Biaxial strain in the (110) plane as a means of setting the volume per atom of InAlSb2 (P-4m2)

Using VASP at the PBEsol level, we search for the biaxial strain in the (110) plane at which the volume per atom of InAlSb2 (P-4m2) equals 32.40 Å³ within 0.04 Å³. The set of settings at which runs were possible comprises -1, 0, +1 and +2 % and no others.

A first calculation is made at 0 %, giving 31.83 Å³. The value obtained so far is too low. Since stretching a crystal usually gives it more volume, the next run used +1 %, which gave 32.13 Å³. A linear estimate from the last two runs gives about +1.9 %. The nearest setting that can be used is +2 %, yielding 32.41 Å³. The result agrees with the target of 32.40 Å³ within the tolerance, which concludes the search.